We want to find the biaxial strain in the (001) plane at which ZrTiPb2O6 (P4mm) has a mean nearest-neighbour distance of 2.072 Å, to within 0.001 Å. The calculations use PBE in GPAW. Keep in mind that the runs are limited to 0, +0.5, +1 and +1.5 %.

Our first calculation is at 0 %, and it gives 2.061 Å. We are too low at the moment. Recall that stretching a crystal usually moves its atoms apart. Following that, we try +0.5 % next, which gives 2.067 Å. Going by a straight line through the two latest runs, the target sits at about +0.92 %. We run at +1 % and obtain 2.071 Å. This lands close enough to 2.072 Å, and we stop.